The question was at which biaxial strain in the (111) plane the density of LiHgP (half-Heusler) would reach 6.805 g/cm³, within 0.010 g/cm³. Calculations with r2SCAN+D3(BJ) in VASP were used to answer it. No settings other than 0, +1, +2 and +3 % could be used for the runs.

The first run, at 0 %, gave 7.095 g/cm³. The current result was too high. As stretching a crystal usually lowers its density, the setting was moved to +2 %, where the value came out at 6.896 g/cm³. By a linear estimate through the last two points, the target lay at about +2.9 %. At +3 %, the nearest setting that could be used, the result was 6.799 g/cm³. With this value inside the tolerance, the search was complete after three runs.